I looked for a crystal among 11 crystals of space group Amm2 that contain tin whose formation energy is -0.465 eV/atom to within 0.100 eV/atom, computing one at a time with r2SCAN in VASP 6.6.1.

Earlier calculations give the volume per atom of each candidate:

```
candidate      volume per atom (Å³)
Ba3SrSn2O8                    16.10
GeSn                          23.19
Cu2AgSn                       15.79
Ag3Sn4                        23.00
La2Zn6GeSn2                   21.02
Cu4Hg2GeSnSe8                 23.99
Si5Ge2Sn                      22.39
KScSn2O6                      13.28
Zr2SnPb3O9                    14.42
Cu3Au3Sn2                     17.04
GaCu4Ag2Sn                    14.81
```

For crystals of space group Amm2 that contain tin, previous calculations show volume per atom and formation energy mostly rising together: a larger volume per atom, a higher formation energy. The choice follows from that.

Ag3Sn4 goes first and gives a formation energy of 0.167 eV/atom.

Too high. A smaller volume per atom should help, so La2Zn6GeSn2 (21.02 Å³) comes next and yields -0.438 eV/atom.

This crystal fits, so the search stops.